Choosing the biaxial strain in the (001) plane that gives Na2CO3 (C2/m) its target mean nearest-neighbour distance

Find the biaxial strain in the (001) plane that brings the mean nearest-neighbour distance of Na2CO3 (C2/m) to 1.674 Å within 0.001 Å. Calculations use PBEsol in the unnamed code. Calculations can only be run at the following settings: -1.5, 0, +1.5 and +3 %.

Starting at 0 %, the calculation gives 1.672 Å. The value so far is too low. Since stretching a crystal usually moves its atoms apart, the next setting to try is +3 %, which gives 1.676 Å.

A linear estimate from the last two runs puts the target near +1.5 %. We take the closest setting, +1.5 %, and obtain 1.674 Å. This is within the tolerance of the target, so the search ends here.